**Target minimum optical phonon frequency among crystals of three elements**

Goal: a minimum optical phonon frequency of 60.7 cm⁻¹ ± 4.0 cm⁻¹ among 13 crystals of three elements. Candidates are calculated one by one (PET-OMat-S, UPET).

The table lists the bulk modulus of every candidate, as known from earlier calculations.

| candidate | structure | bulk modulus (GPa) |
|---|---|---|
| NdNiO3 | cubic perovskite | 163.4 |
| GdFe2Ge2 | I4/mmm | 105.2 |
| V2AlC | R3m | 168.3 |
| Ir4Si3Ge | Pm | 197.5 |
| Zr3Ti2Al | R32 | 91.4 |
| HfCo2Si | P4/mmm | 182.2 |
| Al2CuAg2 | C2/m | 95.4 |
| HfTaGe | I4/mmm | 157.6 |
| NiCuRu | I4mm | 196.8 |
| CrAgTe2 | P-3m1 | 57.2 |
| RbAl6Au4 | P-6m2 | 80.7 |
| MgSnTe2 | R-3m | 42.3 |
| TiAl2Ag | R3m | 92.2 |

Earlier results for crystals of three elements show that those with a higher bulk modulus mostly have a higher minimum optical phonon frequency. This guides the choice. First: V2AlC, giving 192.3 cm⁻¹. To come down, the search turns to a lower bulk modulus: MgSnTe2 (bulk modulus 42.3 GPa) yields 55.2 cm⁻¹. By a straight line through the last two results, the target lies at a bulk modulus of about 47.4 GPa, so CrAgTe2 (57.2 GPa) is next: 58.1 cm⁻¹. So this crystal is the one sought.